For LiCl (rock salt), we are looking for the share of Cl replaced by Br that gives a Debye temperature of 294.98 K within 8.00 K. Each run is a PBE calculation in CP2K 2026.2. For now, the set of settings we can run is limited to 0, 25, 50, 75 and 100 %.

At 25 %, the starting point, the result is 366.90 K. Since the value is too high and one run can't show the direction, we checked 0 % as well, which gives 423.50 K. A linear estimate from the last two runs points to about 57 %. The nearest available setting is 50 %, and it gives 326.56 K. Drawing a straight line through the last two results puts the target near 66 %. We ran the closest available setting, 75 %, and got 296.96 K. We are now within the tolerance of the target, so no further runs are needed. In total the search took four runs.